### The shear modulus of crystals of three elements and the choice of a candidate

Among 14 crystals of three elements, one with a shear modulus of 122.20 GPa to within 2.00 GPa is sought. Each candidate in turn is calculated with LDA in CP2K.

For each candidate the volume per atom is already known from earlier work of this kind and appears in the table that follows.

```json
[
  {"candidate": "Ga2AsP", "structure": "P3m1", "volume per atom (Å³)": 20.9},
  {"candidate": "TiSnS4", "structure": "Imma", "volume per atom (Å³)": 20.4},
  {"candidate": "Si6GeSn", "structure": "Cm", "volume per atom (Å³)": 21.2},
  {"candidate": "RbAsO3", "structure": "cubic perovskite", "volume per atom (Å³)": 11.5},
  {"candidate": "InAgSe2", "structure": "P3m1", "volume per atom (Å³)": 26.9},
  {"candidate": "Tl2BiSb", "structure": "P4/mmm", "volume per atom (Å³)": 28.7},
  {"candidate": "AlInS3", "structure": "R32", "volume per atom (Å³)": 19.1},
  {"candidate": "AlGa2As3", "structure": "P3m1", "volume per atom (Å³)": 22.2},
  {"candidate": "GeSeS", "structure": "C2/m", "volume per atom (Å³)": 20.1},
  {"candidate": "SiCO4", "structure": "F-43m", "volume per atom (Å³)": 13.1},
  {"candidate": "Zn2TeSe", "structure": "I-42d", "volume per atom (Å³)": 24.5},
  {"candidate": "MgZnO2", "structure": "Pmn2_1", "volume per atom (Å³)": 11.6},
  {"candidate": "ZnPbTe2", "structure": "P6_3mc", "volume per atom (Å³)": 32.7},
  {"candidate": "Ge4Te3Se", "structure": "R3m", "volume per atom (Å³)": 25.1}
]
```

Among crystals of three elements, a larger volume per atom has mostly gone together with a lower shear modulus in earlier results, and the choice of candidates follows this trend.

First, GeSeS is calculated. Its shear modulus comes out as 21.74 GPa. Since the value is too low, RbAsO3 is chosen next for its smaller volume per atom of 11.5 Å³. It yields 121.27 GPa. The result agrees with 122.20 GPa within the tolerance, which identifies this crystal as the one sought.